# Identifying a crystal with a specified maximum zone-centre phonon frequency without LO shift among crystals of two elements

The aim is to find which of 17 crystals of two elements has a maximum zone-centre phonon frequency without LO shift of 201 cm⁻¹, within 10 cm⁻¹. The maximum zone-centre phonon frequency without LO shift is calculated for one candidate at a time with SevenNet-l3i5 in SevenNet 0.13.0. Earlier calculations provide the mean nearest-neighbour distance for all candidates, as listed below.

\begin{tabular}{lrr}
\hline
candidate & structure & mean nearest-neighbour distance (Å) \\
\hline
Cu3Ru2 & R-3m & 2.5860 \\
Si3Sn & P-4m2 & 2.4529 \\
SrHg & CsCl type & 3.4836 \\
NaAs & P4/mmm & 3.0027 \\
Al3Cu5 & P-6m2 & 2.4109 \\
Y6O & P-31m & 2.3366 \\
ZnS & P6\_3mc & 2.3599 \\
ZrSe2 & P4\_2/nmc & 2.7173 \\
Ru4W & I4/m & 2.7193 \\
NbMo3 & P2/m & 2.7130 \\
AlMo3 & Fm-3m & 2.7208 \\
La2O3 & P-3m1 & 2.4426 \\
CaF2 & fluorite & 2.3866 \\
Ti3In & P6\_3/mmc & 2.9295 \\
Nb5P6 & P6\_3/mcm & 2.5248 \\
TiO2 & P4\_2/nmc & 1.8933 \\
NbN & WC type & 2.2476 \\
\hline
\end{tabular}

The choice was guided by earlier results for crystals of two elements, in which a larger mean nearest-neighbour distance mostly comes with a lower maximum zone-centre phonon frequency without LO shift.

The search begins with Cu3Ru2, which gives 249 cm⁻¹. Since the value is too high, the next candidate should have a larger mean nearest-neighbour distance. NbMo3 (2.7130 Å) is chosen and gives 231 cm⁻¹. From the last two results, a linear estimate gives roughly 2.9247 Å for the mean nearest-neighbour distance. The candidate left that comes nearest is Ti3In (2.9295 Å). It gives 219 cm⁻¹. Too high a value calls for a larger mean nearest-neighbour distance. The next candidate, NaAs with 3.0027 Å, gives 197 cm⁻¹. This is the crystal being searched for, and the search ends after four runs.